# Setting the share of N replaced by As to reach a chosen lattice parameter a in GaIn3N4 (Pm)

This section looks at the lattice parameter a of GaIn3N4 (Pm). We look for the share of N replaced by As where it equals 9.81 Å, within 0.10 Å. All runs use PBEsol in VASP. The runs are limited to 0, 25, 50, 87.5 and 100 %.

We start at 50 %. The result is 9.22 Å. That is too low. To find out which way to go, we make a second run at 0 %. The result is 8.17 Å.

The last two runs give a linear estimate of about 78 %. The nearest available setting is 87.5 %. It gives 9.77 Å. This result is within the tolerance. The search took three runs in total.